Selecting from crystals of two elements by mean nearest-neighbour distance

Among 11 crystals of two elements, one with a mean nearest-neighbour distance of 2.416 Å, within 0.030 Å, is sought. The mean nearest-neighbour distance is obtained with PET-OMAD-S in UPET, one candidate per run.

For each candidate, the mean atomic mass is available in advance:

| candidate | mean atomic mass (u) |
|---|---|
| Hf2Al3 (Fdd2) | 87.6 |
| RbI (CsCl type) | 106.2 |
| As3P (R-3m) | 63.9 |
| VB (Cmcm) | 30.9 |
| Ta2W3 (Fmmm) | 182.7 |
| LaIn2 (Imma) | 122.8 |
| GaPd2 (Pnma) | 94.2 |
| Te3Se (Im-3m) | 115.4 |
| Hg2O (Pn-3m) | 139.1 |
| SrPd2 (cubic Laves) | 100.2 |
| SnF2 (fluorite) | 52.2 |

For crystals of two elements, earlier results link a higher mean atomic mass with a larger mean nearest-neighbour distance in most cases. Candidates are picked on that basis. The first calculation, for SrPd2, yields a mean nearest-neighbour distance of 2.907 Å. Since the value is above the target, a crystal with a lower mean atomic mass is chosen next. This is As3P (63.9 u), which gives 2.423 Å. This crystal meets the target, which ends the search.